Using PBEsol in VASP, we search for the strain along [001] under uniaxial stress that gives CoNiRu2Si8 (Cm) a volume per atom of 13.462 Å³, within a tolerance of 0.005 Å³. Keep in mind that the runs are limited to -3, -2, -1 and 0 %.

We start at 0 % and get 13.501 Å³.

We are too high at the moment. Recall that stretching a crystal usually gives it more volume. Following that, we try -1 % next, which gives 13.463 Å³. This is within the tolerance, and no further runs are needed.